Which of 13 crystals of space group I4mm that contain molybdenum has a formation energy of −0.193 eV/atom, within 0.030 eV/atom? The formation energy is calculated for one candidate at a time with PET-OMat-S in UPET. Earlier calculations give the mean nearest-neighbour distance of each candidate:

```
candidate,mean nearest-neighbour distance (Å)
Ti2VMo2N5,2.091
MnAlMo,2.527
VAlMo,2.644
MnAl4FeMo6,2.614
NbWMoSi6,2.630
VMo2Si5Ge,2.591
Hf4Mo3C3N4,2.178
Nb3MoCN2,2.142
Al6CuIrMo,2.539
W3MoSi4Ge4,2.647
AlWMo,2.700
WMo3Si4Ge4,2.641
HfRuMoN3,2.092
```

Among crystals of space group I4mm that contain molybdenum, a larger mean nearest-neighbour distance has mostly gone with a higher formation energy in earlier results, and the search uses this. The search starts with MnAlMo, which yields −0.224 eV/atom. This is too low, so the next candidate has a larger mean nearest-neighbour distance: Al6CuIrMo, at 2.539 Å. It gives −0.173 eV/atom. With this result, the crystal fits the target of −0.193 eV/atom, and no further candidates are needed. The search took two runs.